Which of 12 films with (11-20) faces has an electron affinity of 3.774 eV, within a tolerance of 0.070 eV? To answer this, the electron affinity of individual candidates is calculated in turn with PBEsol in the unnamed code. The band gap of each candidate is known from earlier calculations and is listed in the following table.

| candidate | crystal structure | film | band gap (eV) |
|---|---|---|---|
| CsCd4As3(11-20) | R-3m | 4.5 Å | 1.1 |
| Ca6Pb4S5F10(11-20) | – | 10 Å, Pb at the surface | 2.3 |
| GaAlAs2(11-20) | P3m1 | 12.0 Å | 1.1 |
| ZnSe(11-20) | R3m | 10.0 Å | 1.9 |
| In2O3(11-20) | R-3c | 5.5 Å | 0.9 |
| LiNbO3(11-20) | R3c | 7.7 Å | 2.9 |
| In5Sb2AsP2(11-20) | R3m | 6.5 Å | 0.4 |
| KClO3(11-20) | R3m | 8.6 Å | 5.3 |
| ScZnInO4(11-20) | R3m | 8.5 Å | 1.9 |
| In3AsPN(11-20) | P3m1 | 4.0 Å | 1.6 |
| CdHgTeSe(11-20) | R3m | 8.9 Å | 0.8 |
| GaIn4P5(11-20) | R3m | 8.2 Å | 1.3 |

The choice of candidates draws on earlier results for films with (11-20) faces, which indicate that a larger band gap mostly goes together with a smaller electron affinity.

The calculation for In5Sb2AsP2(11-20), taken first, gives 4.556 eV.

The result is above the target, which points to a crystal with a larger band gap. For GaIn4P5(11-20), with a band gap of 1.3 eV, the value obtained is 4.002 eV.

A straight line through the last two results places the target at a band gap of about 1.7 eV. Of the remaining candidates, In3AsPN(11-20) comes nearest, with 1.6 eV, and it gives 3.843 eV.

The deviation from the target lies within the tolerance. This crystal is accordingly the one sought, found after three runs.